The strain along [110] under uniaxial stress at which the transverse strain of BaMnSb2 (I4/mmm) reaches -0.234 %, within 0.050 %, was sought by calculations at the SevenNet-0 level with SevenNet 0.13.0. No runs can be carried out except at -1.5, -0.75, +0.75 and +1.5 %.

The search was started at -0.75 %. The result was 0.264 %. So far the result is too high. It is known that a crystal that is stretched in one direction usually shrinks across it. Accordingly, +0.75 % is chosen as the next setting, and -0.237 % is obtained. This lies within the tolerance, and the search is ended. The setting at which exactly -0.234 % would be obtained is estimated by interpolation at about +0.741 %.